# Finding a crystal with a chosen elastic constant C44 among crystals of space group P4/mmm

The task is to find, among 14 crystals of space group P4/mmm, a crystal with an elastic constant C44 of 23.1 GPa, to within 4.0 GPa. Each candidate is calculated separately with PBE in GPAW 26.7.0.

For every candidate, the volume per atom is already known from earlier calculations. Here they are.

| candidate | volume per atom (Å³) |
|---|---|
| KHf2BiO6 | 14.184 |
| Ga2CoRu | 13.035 |
| AlFeCo2 | 11.710 |
| BaSrZr2O6 | 14.757 |
| SrTi2SnO6 | 12.283 |
| NbCu | 15.067 |
| NaCuF2 | 12.439 |
| NaCuCl2 | 19.517 |
| YPbPTe | 28.796 |
| Sc2PI3 | 30.297 |
| K2IBr | 36.717 |
| TaNbGe2 | 18.170 |
| NaCuBr2 | 22.999 |
| NaCuI2 | 28.477 |

For crystals of space group P4/mmm, earlier results suggest a pattern. Where the volume per atom is larger, the elastic constant C44 is mostly lower. We let this guide the search.

The search opens with Ga2CoRu, whose elastic constant C44 turns out to be 99.3 GPa. That is too high, so next we pick a crystal with a larger volume per atom: NaCuI2, at 28.477 Å³. It gives 10.8 GPa. The value is below the target. We therefore choose NaCuBr2, which has a smaller volume per atom of 22.999 Å³, and obtain 12.1 GPa. We are below the target, so the next crystal should have a smaller volume per atom. NaCuCl2 fits, with 19.517 Å³, and gives 14.2 GPa. The result falls short of the target. So we look for a smaller volume per atom and take TaNbGe2, with 18.170 Å³. Its result is 25.5 GPa. This crystal meets the target of 23.1 GPa. The search took five runs.